The goal is to find, among 10 sulfur vacancies, one with a defect formation energy of 3.744 eV to within 0.080 eV. We compute the defect formation energy candidate by candidate, using PET-MAD-S 1.6+D3(BJ) in UPET.

The table below lists the maximum shift of a host atom of each candidate, known from earlier calculations.

| candidate | crystal structure | defect | max. shift of a host atom (Å) |
|---|---|---|---|
| Sb4Se3S3 | Pm | S vacancy (site 2 of 6), cell of 39 atoms | 0.773 |
| WMoS4 | R3m | S vacancy (site 3 of 4), cell of 23 atoms | 0.046 |
| MoSeS | P-6m2 | S vacancy, cell of 23 atoms | 0.106 |
| Al4TeSe2S | P3m1 | S vacancy, cell of 31 atoms | 0.170 |
| WMo3Se5S3 | P3m1 | S vacancy (site 3 of 3), cell of 35 atoms | 0.208 |
| ZnCdSeS | P3m1 | S vacancy, cell of 35 atoms | 0.928 |
| WSeS | P-6m2 | S vacancy, cell of 23 atoms | 0.085 |
| Mo2TeSe2S | P3m1 | S vacancy, cell of 23 atoms | 0.047 |
| ZnCd2HgS4 | P3m1 | S vacancy (next to 1 Cd and 3 Hg), cell of 31 atoms | 0.624 |
| Hf2SnSe3S3 | P3m1 | S vacancy (site 2 of 3), cell of 62 atoms | 0.630 |

Here is what guides the choice: among sulfur vacancies, a larger maximum shift of a host atom mostly goes with a lower defect formation energy, going by earlier results. The search opens with the S vacancy in ZnCd2HgS4, with a defect formation energy of 1.723 eV. This undershoots. The search turns to the S vacancy in WMoS4, whose maximum shift of a host atom is smaller at 0.046 Å. The result is 3.733 eV. So the search is over, since this crystal is the one being looked for.